This problem asks for the biaxial strain in the (0001) plane that brings the lattice thermal conductivity at 300 K of AlBPN (P3m1) to 149.72 W/(m K), within 4.00 W/(m K). Each run is a PET-MAD-S 1.6 calculation in UPET 0.3.1. A run may be performed at each of the settings 0, +0.8, +1.6 and +2.4 %, but at no other setting.

The first run, at 0 %, gives 193.85 W/(m K). The first run, at the extreme setting, gave a value that was too high, which leaves only one direction open. The run at +0.8 % comes next and yields 176.32 W/(m K). The result moved toward the target without reaching it, so +1.6 %, further on, is tried next. The result is 157.41 W/(m K). The last step went in the right direction but not far enough, so the next run is made further on, at +2.4 %. It gives 139.67 W/(m K). The search ends without a setting that reaches 149.72 W/(m K) within the tolerance. Between the neighbouring settings +1.6 % and +2.4 % the target is crossed, but neither result is close enough. Of the two, +1.6 % comes closest with 157.41 W/(m K). Interpolating linearly gives about +1.95 %.